### A search among crystals of space group Pm that contain nitrogen for a wanted band gap

We seek, among 11 crystals of space group Pm that contain nitrogen, a crystal with a band gap of 2.0 eV. A deviation of 0.1 eV is accepted. Each candidate is calculated separately with r2SCAN, using GPAW 26.7.0. A prior relaxation with PBE provided the crystal structures. Below, the candidates appear with their known mean atomic mass.

```
candidate     mean atomic mass (u)
Al2GaInP2N2                     41
Nb3Al3N8                        34
GaIn3N4                         59
GaAl3N4                         26
HfSi2Ge3N8                      40
Si3Ge3N8                        30
Nb3Ga3N8                        43
Al3InP2N2                       36
AlGaSb2N4                       50
AlGa2InAs2N2                    57
Si2Ge3SnN8                      36
```

We draw on earlier results for crystals of space group Pm that contain nitrogen. In these, a higher mean atomic mass usually comes with a smaller band gap. The search is guided accordingly.

We begin with Al3InP2N2. The result is 0.3 eV.

The value is too low. A lower mean atomic mass is called for, so GaAl3N4 comes next (26 u). The result is 4.0 eV.

Drawing a straight line through the last two points, we expect the target at a mean atomic mass of roughly 31 u. We take Si3Ge3N8 (30 u), the nearest remaining. The result is 3.6 eV.

This is too high. The next candidate should have a higher mean atomic mass. We take Nb3Al3N8, with a mean atomic mass of 34 u. It gives 2.0 eV.

The result matches the target of 2.0 eV. This crystal is the one sought.